**Finding a crystal with a given longitudinal speed of sound among crystals that contain tantalum**

The task is to find, among 11 crystals that contain tantalum, a crystal whose longitudinal speed of sound is 3.84 km/s. A deviation of 0.09 km/s is allowed. The calculations use PET-OMat-S in UPET, one crystal after another. We already know the mean nearest-neighbour distance of every candidate from earlier calculations. The values are as follows.

```
candidate           mean nearest-neighbour distance (Å)
Ta4Si3Ge (Pmmm)                                    2.60
Ta7W (P2/m)                                        2.82
TaAl10W (P312)                                     2.77
TaNbC2 (C2)                                        2.15
Ta3NbC2 (P3m1)                                     2.19
TaAl2Co (Fmmm)                                     2.71
Ta2Mo3 (R-3m)                                      2.75
Ta2PdO6 (P4_2/mnm)                                 2.02
TaNb4P5 (Amm2)                                     2.55
TaNb2CN2 (Amm2)                                    2.24
TiTaO4 (Pnc2)                                      1.98
```

Among crystals that contain tantalum, a larger mean nearest-neighbour distance mostly goes with a lower longitudinal speed of sound. This is known from earlier results, and it guides our choice.

The first candidate is TaAl10W. Its longitudinal speed of sound comes out as 6.47 km/s. The value is above the target. The next candidate should have a larger mean nearest-neighbour distance. We take Ta7W, whose mean nearest-neighbour distance is 2.82 Å. The result is 3.85 km/s. The search ends here, since this crystal is the one we looked for.